# Finding the biaxial strain in the (001) plane that gives In2CO (P4/mmm) a chosen in-plane stress

The task is to find the biaxial strain in the (001) plane at which In2CO (P4/mmm) has an in-plane stress of 4.0 GPa, within 0.5 GPa, using PBE in VASP. Calculations are available only at -2, -1, +1 and +2 %.

At -1 %, the first run gives -2.4 GPa. +1 % comes next and gives 2.1 GPa. It was chosen because the value so far is too low and more stretching needs more tensile stress. By a straight line through the last two points the target lies at about +1.8 %. The run at +2 %, nearest to it, gives 3.9 GPa. That lies close enough to the target of 4.0 GPa, and the search stops here.